For Zn2CdHgS4 (P3m1), we look for the share of Zn replaced by Be that brings the volume per atom to 21.5 Å³, within 0.1 Å³. Each run uses r2SCAN in VASP. We can only run calculations at 0, 33.3, 50, 83.3 and 100 %, so those are the settings we have to work with.

The first run, at 0 %, gives 22.6 Å³. Starting at an end of the range, we get a value that is too high. That leaves one direction to search in. 50 % comes next and gives 21.0 Å³. The linear estimate from the last two runs puts the target at about 34 %. So we go to 33.3 %, the nearest setting we have, which gives 21.5 Å³. That is within the tolerance, so we stop here after three runs.

Below, the runs appear in the order we made them, each one as described above.

<table>
<tr><th>share replaced (%)</th><th>volume per atom (Å³)</th></tr>
<tr><td>0</td><td>22.6</td></tr>
<tr><td>50</td><td>21.0</td></tr>
<tr><td>33.3</td><td>21.5</td></tr>
</table>